# Search among crystals of four elements for a given shear modulus

The task is to find which of 9 crystals of four elements has a shear modulus of 109 GPa, within 5 GPa. The shear modulus is calculated for one candidate at a time with PET-MAD-S 1.6 in UPET 0.3.1. For each candidate, the mean nearest-neighbour distance is available from earlier work and is summarised here.

| candidate | structure | mean nearest-neighbour distance (Å) |
|---|---|---|
| TaWMoC2 | R3m | 2.1335 |
| K3Li3AsP | R3m | 2.7890 |
| Cs3Bi2AsF18 | P-3 | 2.0659 |
| BaSrLi2Br6 | P4/mmm | 2.7700 |
| ScZn2CuS4 | I-42m | 2.3369 |
| Si8GeSnC10 | Pm | 1.8976 |
| Zr2Ti2NbN5 | C2/m | 2.1464 |
| Li3TlTe2Se | P4/mmm | 2.8716 |
| Y4Sc3InN8 | P2/m | 2.3220 |

Earlier results for crystals of four elements show that those with a larger mean nearest-neighbour distance mostly have a lower shear modulus. This trend guides the choice of candidates here.

First, Li3TlTe2Se was calculated, giving 15 GPa. As the value is too low, the search moved to a smaller mean nearest-neighbour distance, choosing Y4Sc3InN8 (2.3220 Å). The calculation gave 119 GPa. The straight line through the two latest results met the target at a mean nearest-neighbour distance of about 2.3748 Å, and ScZn2CuS4, at 2.3369 Å, was the nearest candidate left. It gave 23 GPa. The search ends here without a match. On the results so far and the rule that guided the search, the wanted crystal should have a mean nearest-neighbour distance between 2.3220 Å and 2.3369 Å, yet none of the untried candidates falls in that range. The closest result was that of Y4Sc3InN8, at 119 GPa.